For TaWMo2Si4Ge4 (Imm2), the pressure is sought at which the mean nearest-neighbour distance comes to 2.5802 Å, with a tolerance of 0.0030 Å. Each run uses MACE-MPA-0 as implemented in MACE. The available runs are restricted to the settings 0, 5, 10 and 20 GPa.

Starting at 0 GPa, the calculation returns 2.6345 Å. The last value was too high. Because pressure usually brings the atoms closer together, the search continued at 5 GPa, where the value is 2.6187 Å. The last two results, joined by a straight line, reach the target at roughly 17.2 GPa. At 20 GPa, the nearest available setting, the result is 2.5801 Å. The value is within the tolerance of the target, so the search stops here, after three runs in total.

Listed in chronological order, the runs were as follows.

```
pressure (GPa)  mean nearest-neighbour distance (Å)
0                                            2.6345
5                                            2.6187
20                                           2.5801
```